This exercise finds the pressure giving CuIrMo2 (Pmm2) a lattice parameter c of 4.697 Å, within 0.002 Å. All runs are LDA calculations in SIESTA. The choice of settings is limited to 0, 2, 4, 6 and 8 GPa.

Starting at 0 GPa gives 4.727 Å. So far the result is too high. We know that pressure usually shortens the lattice parameters. This points to 4 GPa as the next setting, which gives 4.706 Å. The last two runs define a line that meets the target near 5.7 GPa. Running at 6 GPa, the nearest setting, gives 4.696 Å. With 4.696 Å at 6 GPa, the target of 4.697 Å is met after three runs.